## Determination of the biaxial strain in the (001) plane that yields a prescribed density in Ti2Ga2GeSn (P4mm)

The aim is a density of 6.700 g/cm³ for Ti2Ga2GeSn (P4mm), with a tolerance of 0.020 g/cm³. The required biaxial strain in the (001) plane is located by a series of PBEsol calculations in VASP 6.6.1. The settings considered here are restricted to -3.6, -2.4, -1.2 and 0 %.

The search is begun at −2.4 %, where 6.959 g/cm³ is found. It is known that stretching a crystal usually lowers its density. With the current value too high, the calculation was therefore repeated at −1.2 %, which yielded 6.831 g/cm³. A linear estimate from the last two runs places the target near 0.0 %. The closest setting available is 0 %, and it yields 6.711 g/cm³. This lies within the tolerance, and the search was concluded after three runs.

In the table below, the runs are reproduced in the order in which they were made.

| strain (%) | density (g/cm³) |
|---|---|
| −2.4 | 6.959 |
| −1.2 | 6.831 |
| 0 | 6.711 |